The question is at which shear strain between [001] and [010] the mean nearest-neighbour distance of Ta5W3 (P2/m) comes to 2.7601 Å, within 0.0020 Å. It was answered by calculations with PET-MAD-S 1.6 using UPET. Calculations can be performed only at the following settings: 0, +1.5, +3 and +4.5 %.

A first run was made at 0 % and gave 2.7750 Å. Since the first run, at the outermost setting, gave too high a value, only one direction was left open. Accordingly, +3 % was examined next, and 2.7650 Å was obtained.

A straight line through the last two runs reaches the target at about +4.5 %. The nearest available setting, +4.5 %, gave 2.7557 Å. The search ended without a suitable setting. The target of 2.7601 Å lies between the results for the neighbouring settings +3 % and +4.5 %, but neither is within the tolerance. The closer of the two is +4.5 %, with 2.7557 Å, and a straight line between the two results reaches the target at about +3.8 %.